# Looking through crystals that contain magnesium for the right longitudinal speed of sound

Among 14 crystals that contain magnesium, we are looking for a longitudinal speed of sound of 3.570 km/s, within 0.100 km/s, calculating one candidate after another with PET-OMat-S in UPET.

Here is the volume per atom of every candidate, as found in earlier calculations.

```
candidate	volume per atom (Å³)
Mg3Hg3Te5Se (P3m1)	34.41
MgAu3 (Cu3Au type)	17.78
Mg3Zn3Se4S2 (Pmn2_1)	23.99
Mg5Co9P7 (P-6)	12.56
MgHg3S4 (Pm)	25.96
MgCdTeSe (I2_12_12_1)	31.73
MgHf2IN3 (P4/mmm)	15.13
Mg2TeSe (R3m)	30.60
LuYMgAl (F-43m)	24.08
MgS (zinc blende)	23.10
Mg4SiGe (P4/mmm)	21.70
MgMn6Ge5Sn (P-6m2)	14.80
MgCd2Se2S (P-3m1)	21.83
Mg2Zn2SeS3 (P3m1)	22.52
```

For crystals that contain magnesium, past results suggest that a lower longitudinal speed of sound usually comes with a larger volume per atom. We pick candidates with that in mind.

1. We began with MgMn6Ge5Sn, whose longitudinal speed of sound comes out at 5.210 km/s.
2. The value is too high, so we went for MgS, which has a larger volume per atom of 23.10 Å³. It gives 6.340 km/s.
3. For MgS the result moved away from the target, which shows that the volume per atom alone does not settle it. The search continues. To bring the value down to the target, we chose a crystal with a larger volume per atom, namely Mg3Hg3Te5Se at 34.41 Å³. The result is 3.057 km/s.
4. Going by a linear estimate from the last two results, the target lies at a volume per atom of about 32.64 Å³. The best match left is MgCdTeSe at 31.73 Å³, giving 3.582 km/s.

This is the one we were looking for, found after four runs.